For SnO2 (rutile), the biaxial strain in the (001) plane required for an elastic constant C44 of 98.09 GPa within 0.60 GPa is located by successive PBEsol runs in Quantum ESPRESSO 7.5. Calculations are available only at the following settings: -3, -2, -1 and 0 %.

Starting at 0 %, the calculation returns 89.66 GPa.

An extreme setting was tried first. Its result was too low, which leaves only the settings on one side of it. Of these, -2 % is run next and gives 97.80 GPa.

This lies within the tolerance, and the search ends.